For WO3 (P6/mmm), the biaxial strain in the (0001) plane is sought at which the density equals 6.28 g/cm³ to within 0.01 g/cm³. The calculations use PET-OMAD-S in UPET. Only the settings 0, +0.5, +1 and +1.5 % are available for runs.

The initial run at 0 % gives a value of 6.40 g/cm³. As stretching a crystal usually lowers its density, and the present result is too high, the setting +0.5 % lies on the appropriate side. Its run gives 6.34 g/cm³.

The last two runs, joined by a straight line, point to about +1.00 %. At +1 %, the nearest setting available, the result is 6.28 g/cm³. This is within the tolerance, and the search ends here.

A summary of the runs, in the sequence in which they were made, is given below.

| strain (%) | density (g/cm³) |
|---|---|
| 0 | 6.40 |
| 0.5 | 6.34 |
| 1 | 6.28 |